Here we look for a thickness of a film with (100) faces that brings the density of states near the Fermi level of NbWSi4 (C2/m) to 0.500 states/eV per atom. The tolerance is 0.020 states/eV per atom. The runs use PBEsol in VASP. Only a fixed set of settings can be run: 4, 8, 12 and 16 Å.

At 16 Å, the first run gives 0.449 states/eV per atom.

Since the first setting was at the end of the list and gave a value that is too low, the remaining settings all lie on one side. We take 8 Å. The result is 0.604 states/eV per atom.

The target lies between the results at 8 Å and 16 Å. So the next run is at 12 Å, between the two. It gives 0.506 states/eV per atom.

That falls within the tolerance. We are done after three runs.